For BaNaTiBiO6 (F-43m), the density should be 6.47 g/cm³, within 0.02 g/cm³. Which pressure gives this? PBE calculations in GPAW are used to find out. We can run the calculation at 0, 3, 6 and 12 GPa only.

The first run is at 0 GPa. It gives 6.22 g/cm³. The current value is too low. Physics tells us that pressure raises the density. This points to 6 GPa, which gives 6.48 g/cm³. The value lies within the tolerance, so we stop.